Here the aim is to adjust the biaxial strain in the (100) plane until the band gap of Ga2O3 (C2/m) comes within 0.01 eV of 2.51 eV. Each run is a calculation with TM in VASP 6.6.1. These calculations start from crystal structures that had been relaxed with r2SCAN. It should be kept in mind that runs are possible at -2.4, -1.2, 0, +1.2 and +2.4 % and at no other settings.

Our starting point is −2.4 %, which gives 2.54 eV.

Since the first run sat at the edge of the available settings and its value was too high, the remaining settings all lie on one side. Of these, −1.2 % is tried next and gives 2.51 eV.

Since this value is close enough to the target of 2.51 eV, the search is complete. It took two runs.